For ZrTa2Si6 (C222), the biaxial strain in the (010) plane is varied until the density reaches 7.91 g/cm³ within 0.02 g/cm³. Each run is an r2SCAN calculation in VASP. At present, the runs are limited to -2.4, -1.6, -0.8 and 0 %.

At −0.8 %, the starting run gives 7.71 g/cm³. The value so far is too low. Since stretching a crystal usually lowers its density, the next run uses −1.6 %, which gives 7.82 g/cm³.

A linear estimate from the previous two runs gives about −2.25 %. Next comes −2.4 %, the nearest available setting, with 7.92 g/cm³. That result is close enough to 7.91 g/cm³, and the search stops after three runs.